Calculations with r2SCAN in VASP 6.6.1 are used to identify which of 10 crystals that contain lead reaches an effective hole mass of 0.740 mₑ, within 0.030 mₑ. The candidates are treated one at a time. Relaxation of the crystal structures preceded these calculations and was carried out with PBE. Earlier calculations provide the band gap of each candidate, as listed below.

```
candidate             band gap (eV)
CdPbTe2 (R3m)                   1.1
MgPb4Te2Se3 (R3m)               0.7
Pb2SeS (R3m)                    0.9
CaPbO2 (Pmma)                   1.9
TiSnPb2O6 (I4mm)                2.6
CdPbS2 (R3m)                    1.4
Sc2PbTe4 (Pnma)                 0.9
SiGe3Pb4C8 (I-4m2)              0.6
Pb6S5O (C2/m)                   0.6
Hg3WPb3Sb2O14 (P321)            2.1
```

Previous results for crystals that contain lead reveal that the band gap and the effective hole mass tend to rise together, those with a larger band gap mostly having a larger effective hole mass. This helps to narrow the search.

Beginning with Pb6S5O, the effective hole mass is found to be 0.174 mₑ.

The last result lies below the target, which points to a crystal with a larger band gap. CaPbO2, at 1.9 eV, produces 0.393 mₑ.

Since the value is too low, the next candidate should have a larger band gap. TiSnPb2O6, with 2.6 eV, gives 0.735 mₑ.

With this value close to 0.740 mₑ, the search has found its crystal after three runs.